# Selecting a crystal by band gap from among crystals of two elements

Which of the 10 crystals of two elements has a band gap of 1.0 eV, to within 0.1 eV? The band gap is calculated for one candidate at a time with PBE in FLEUR. The crystal structures were relaxed beforehand with r2SCAN+D3(BJ).

Each candidate's mean atomic mass has already been determined and is shown in the following table.

\begin{tabular}{lrr}
\hline
candidate & structure & mean atomic mass (u) \\
\hline
ZrCl4 & P2/c & 46.60 \\
SnO & P4/nmm & 67.35 \\
HfS2 & CdI2 type & 80.87 \\
In2Te3 & R-3m & 122.49 \\
YCl3 & C2/m & 48.81 \\
In2S3 & R-3m & 65.16 \\
SrO & P4/nmm & 51.81 \\
In2Se3 & R-3m & 93.31 \\
WS2 & R3m & 82.65 \\
BaO & P4/nmm & 76.66 \\
\hline
\end{tabular}

Earlier results for crystals of two elements show that those with a higher mean atomic mass mostly have a smaller band gap, and this guides the choice of the next candidate.

1. For the first candidate, YCl3, the result is 4.5 eV.
2. Too high. The next choice is In2Se3, whose mean atomic mass of 93.31 u is higher, and it yields 0.0 eV.
3. Drawing a straight line through the two most recent results points to a mean atomic mass near 83.42 u. We therefore try WS2 (82.65 u) and obtain 1.0 eV.

This is the crystal the search was looking for, so it ends here.